Finding the biaxial strain in the (001) plane at which Ir (fcc) reaches a target density

Target: a density of 22.316 g/cm³ ± 0.080 g/cm³ for Ir (fcc). Runs with PBEsol in the unnamed plane-wave code vary the biaxial strain in the (001) plane until the target is met. Runs are possible only at -3, -1.5, 0, +1.5 and +3 %.

The first run, at -1.5 %, gives 23.144 g/cm³. Because stretching a crystal usually lowers its density, a value that is too high calls for a step toward +1.5 %. That run yields 22.310 g/cm³.

The target of 22.316 g/cm³ is reached at +1.5 %, where the value is 22.310 g/cm³. By interpolation between the runs, exactly 22.316 g/cm³ would lie near +1.48 %.